**Which biaxial strain in the (001) plane gives GeSnSeS (P2_1/m) the strain normal to the plane we want?**

In this exercise, we look for the biaxial strain in the (001) plane at which GeSnSeS (P2_1/m) has a strain normal to the plane of 1.00 %, to within 0.10 %. The calculations use r2SCAN+rVV10 in VASP 6.6.1. In this exercise, calculations are limited to -2, -1, +1 and +2 %.

The first run, at -1 %, gives 0.51 %. We move to -2 %, since the value so far is too low and a crystal that is stretched in a plane usually gets thinner across it. This run gives 1.01 %. This lies within the tolerance of the target, so no further runs are needed. By interpolation, the setting for exactly 1.00 % is about -1.98 %.